Which of these 11 crystals that contain platinum comes to a product of resistivity and mean free path of 8.04 ×10⁻¹⁶ Ω m² within 0.10 ×10⁻¹⁶ Ω m²? Candidates are taken one at a time, with PBEsol calculations in VASP. The Fermi velocity of each candidate is known from earlier calculations:

```
candidate	structure	mean Fermi velocity (×10⁵ m/s)
FeCoPt	P3m1	2.73
Ag3Pt	I4/mmm	8.98
AlCoPt	half-Heusler	2.22
MnCo2Pt	Pmmm	2.21
PtRhMo2	Pmm2	5.28
CoNiPt2	I-4m2	2.85
Al2NiPt	P4/mmm	7.58
FeNi2Pt	Cmmm	2.73
PdPtSn2	P-3m1	8.98
Li2InPt	F-43m	8.79
Cu3Pt	P-6m2	8.41
```

As a guide: in earlier results for crystals that contain platinum, a higher Fermi velocity usually came with a larger product of resistivity and mean free path.

First up is FeCoPt, which gives 6.66 ×10⁻¹⁶ Ω m². Since that is too low, PtRhMo2 is run next for its higher Fermi velocity (5.28 ×10⁵ m/s). It gives 8.62 ×10⁻¹⁶ Ω m². Above target, hence a candidate with a lower Fermi velocity: CoNiPt2, with 2.85 ×10⁵ m/s, giving 7.19 ×10⁻¹⁶ Ω m². No match found over three runs. The search rule, taken with the results to date, points to a Fermi velocity between 2.85 ×10⁵ m/s and 5.28 ×10⁵ m/s for the crystal we are after. None of the candidates not yet tried lies in that interval. The closest was PtRhMo2, at 8.62 ×10⁻¹⁶ Ω m².